**Finding the thickness of a film with (11-20) faces that gives MgZnSe2 (P3m1) a chosen mean nearest-neighbour distance**

The aim is to set the thickness of a film with (11-20) faces so that MgZnSe2 (P3m1) reaches a mean nearest-neighbour distance of 2.4714 Å, to within 0.0010 Å. Calculations with MACE-MPA-0 in MACE 0.3.16 are used for this. Calculations can be run at 4.1, 6.2, 8.3 and 10.4 Å, and at no other setting.

We start at 4.1 Å. The result is 2.4372 Å. Starting at an extreme setting gave a value that was too low. Only one direction is now open. The next run uses 6.2 Å and returns 2.4683 Å.

Closer, but not there yet. Going further, to 10.4 Å, gives 2.4838 Å. Somewhere between 6.2 Å and 10.4 Å the target is reached. The next run, at 8.3 Å, gives 2.4714 Å. The result falls within the tolerance. No further runs are needed.